**Selecting from sheets that contain aluminium by ionisation energy**

Sought here is a crystal among 12 sheets that contain aluminium with an ionisation energy of 5.071 eV, within 0.050 eV. Values come from r2SCAN in GPAW, one candidate at a time.

Earlier calculations give the band gap of each candidate:

```
candidate	band gap (eV)
Al3TeSeS	2.15
Al4Se3S	2.30
Al2In2SeS3	2.57
AlGa3Te4	1.36
AlGa3In4Se2S6	2.37
AlN	3.46
Al3GaTe4	1.65
Al4GaInTe3Se3	2.18
AlCl3	6.28
AlGaTe2	1.65
AlP	2.81
Al2GaIn3Te2Se4	1.95
```

The choice is guided by earlier results for sheets that contain aluminium: where the band gap is larger, the ionisation energy is mostly higher too.

1. For AlP, the first candidate, the ionisation energy is 5.546 eV.
2. Too high. Turning to a smaller band gap, the next candidate is Al3TeSeS (2.15 eV), which gives 5.900 eV.
3. The result for Al3TeSeS moved away from the target, against the rule of thumb, so band gap is not all that counts. The search goes on. Since the result exceeds the target, Al3GaTe4 follows, with a smaller band gap of 1.65 eV, and yields 5.079 eV.

That matches the target of 5.071 eV, so this is the crystal the search was looking for. Total: three runs.